Question: at which biaxial strain in the (0001) plane does the mean nearest-neighbour distance of ZrHf (WC type) reach 3.1602 Å, within 0.0005 Å? Calculations with PBE in ABINIT answer it. Runs are possible only at the following settings: 0, +1, +2 and +3 %.

At 0 % the first run gives 3.1640 Å. With the first run at the edge of the range already too high, the remaining candidates all lie on one side. The next is +2 %, with 3.1572 Å. Drawing a straight line through the last two results puts the target near +1.1 %. The run at +1 %, the nearest setting, gives 3.1603 Å. This matches the target of 3.1602 Å within the tolerance, so the search ends after three runs.